Searching crystals of two elements for a chosen minimum direct gap

We search 9 crystals of two elements for a minimum direct gap of 2.0 eV, within 0.1 eV. Candidates are calculated one by one with r2SCAN+rVV10 in VASP. The structures were relaxed beforehand with PBEsol.

The mean atomic mass is already known for each candidate.

```
candidate           mean atomic mass (u)
AlSb (zinc blende)                    74
ZrH4 (Cmcm)                           19
Os2Si3 (P-4c2)                        93
CuCl (I4_1/amd)                       49
Al2O3 (R-3)                           20
NaSi (C2/c)                           26
RuGe (P2_13)                          87
KO (P-62m)                            28
TiO2 (fluorite)                       27
```

Earlier results on crystals of two elements show mean atomic mass and minimum direct gap moving in opposite directions in most cases. So a higher mean atomic mass points to a smaller minimum direct gap.

Os2Si3 is tried first. Its minimum direct gap is 0.9 eV. This lies below the target. We move to a lower mean atomic mass and pick AlSb (74 u). It gives 2.1 eV. This is the crystal we looked for.